# Searching crystals that contain germanium for a chosen volume per atom

One by one, 12 crystals that contain germanium are calculated with PBEsol in VASP 6.6.1, with the goal of finding a volume per atom of 9.864 Å³ within 0.400 Å³. We start from the mean atomic mass of the candidates, which is known and listed here.

\begin{tabular}{lrr}
\hline
candidate & structure & mean atomic mass (u) \\
\hline
ZrHfGeSnO8 & Pm & 49.1 \\
ZrTi2GeO8 & P-4m2 & 32.3 \\
Si7Ge & R3m & 33.7 \\
CeNi2Ge2 & I4/mmm & 80.6 \\
Pt4Si3Ge & Pm & 117.2 \\
Y3GeF5 & P-62m & 48.3 \\
TiVGe4 & F222 & 64.9 \\
Si5Ge4Pb3C4 & Pm & 68.8 \\
Ge4TeSeS2 & Pm & 70.2 \\
Ge4Se3S & P4/mmm & 69.9 \\
Na3Cr3GeO8 & P2/m & 28.4 \\
MoGeO5 & Pmn2\_1 & 35.5 \\
\hline
\end{tabular}

The choice of candidates is guided by earlier results for crystals that contain germanium, in which a higher mean atomic mass usually came with a larger volume per atom.

We begin with Y3GeF5, for which the calculation gives 17.230 Å³. Since the value is too high, we move to a crystal with a lower mean atomic mass, namely ZrTi2GeO8 at 32.3 u. Its result is 10.063 Å³. The search thus ends with this crystal, which matches the target of 9.864 Å³ within the tolerance. In total it took two runs.